## Screening sheets that contain germanium for a given in-plane Young's modulus

Among 12 sheets that contain germanium, one with an in-plane Young's modulus of 57 N/m, within 4 N/m, is sought. Candidates are calculated one at a time with PET-OMat-S in UPET. Earlier calculations supply the mean nearest-neighbour distance for all candidates, which are listed here.

```
candidate  mean nearest-neighbour distance (Å)
GeTe                                    2.7371
GeSb2Se4                                2.7907
GeBi2Te4                                3.0437
GeSn3C4                                 1.9669
GeSe                                    2.5371
GeSb2S4                                 2.6614
GeSn2Te6                                2.8818
GeSnC2                                  1.9180
SiGeCS                                  1.9733
GeC                                     1.8684
GeSn2S6                                 2.4796
GePbAs2                                 2.5499
```

Within sheets that contain germanium, mean nearest-neighbour distance and in-plane Young's modulus mostly move in opposite directions in earlier results, with a larger mean nearest-neighbour distance giving a lower in-plane Young's modulus. This guides which candidate comes next. Calculated first, GeTe gives an in-plane Young's modulus of 28 N/m. The value falls short, so the next candidate has a smaller mean nearest-neighbour distance: GeSn2S6 (2.4796 Å), giving 67 N/m. A straight line through the last two results puts the target at a mean nearest-neighbour distance of about 2.5456 Å. Of those left, GePbAs2 comes nearest (2.5499 Å), and it gives 55 N/m. This crystal meets the target within the tolerance, which ends the search.